### Finding a crystal with a chosen mean nearest-neighbour distance among crystals of two elements

LDA calculations in the unnamed code, one candidate at a time, are used to find which of 10 crystals of two elements has a mean nearest-neighbour distance of 2.66 Å to within 0.04 Å. Candidates with their known mean atomic mass:

```
candidate,structure,mean atomic mass (u)
AlO,zinc blende,21.5
Cd2Au,I4/mcm,140.6
La3Sn7,Cmmm,124.8
Mn3Co4,R-3m,57.2
SnO2,P4_2/mnm,50.2
AlN,zinc blende,20.5
Al3Hg,P-6m2,70.4
SnS2,P6_3mc,60.9
Ir5Ru,C2/m,177.0
BaSe2,C2/c,98.4
```

Among crystals of two elements, a higher mean atomic mass has mostly gone with a larger mean nearest-neighbour distance in earlier results. The search uses this to pick candidates.

SnO2 is calculated first and gives 2.04 Å. Below target. Next is La3Sn7, with a higher mean atomic mass of 124.8 u: 3.19 Å. A linear estimate puts the target at a mean atomic mass of about 90.4 u. BaSe2 comes nearest with 98.4 u and yields 2.69 Å. This crystal meets the target within the tolerance. The search stops here.